Among 10 crystals that contain molybdenum, we look for a density of 5.70 g/cm³, within 0.40 g/cm³, and run PBEsol in GPAW on one candidate at a time.

The table lists the mean atomic mass of each candidate, which is already known.

| candidate | structure | mean atomic mass (u) |
|---|---|---|
| HfMoS4 | Cmmm | 67.11 |
| Ta2ReMoP4 | P3m1 | 95.99 |
| ZrVMoSi6 | P2 | 45.18 |
| TaMo3 | Immm | 117.20 |
| LaMoP3 | Ama2 | 65.56 |
| TaW4Mo3 | Pm | 150.52 |
| NbWMo2Si2C2 | P3m1 | 68.60 |
| Cr3Ga2Mo3 | R32 | 72.91 |
| TaW3Mo2 | Amm2 | 154.06 |
| TaMo2Si5Ge | Cm | 65.10 |

Earlier results for crystals that contain molybdenum show that those with a higher mean atomic mass mostly have a higher density. This guides the choice of candidates. The first candidate is LaMoP3, and its density comes out as 4.66 g/cm³. Too low. The next candidate, Cr3Ga2Mo3, has a higher mean atomic mass (72.91 u) and yields 9.06 g/cm³. A linear estimate from the last two results suggests a mean atomic mass of about 67.30 u. Among those left, HfMoS4 is nearest, at 67.11 u. Its result is 5.56 g/cm³. The search therefore ends with this crystal after three runs.